The aim is to find the biaxial strain in the (0001) plane at which the density of TaN (P-62m) equals 14.29 g/cm³ to within 0.04 g/cm³. Calculations were performed with PBEsol in VASP. Calculations are available only at 0, +1, +2 and +3 %.

The initial calculation at +1 % yields 14.19 g/cm³. It is known that stretching a crystal usually lowers its density. As the value so far is too low, the next run used 0 % and yielded 14.40 g/cm³. The search ends without a setting within the tolerance. The target of 14.29 g/cm³ falls between the results at 0 % and +1 %, which are neighbours. Of these, +1 % comes closest with 14.19 g/cm³. A linear estimate puts the target at about +0.5 %.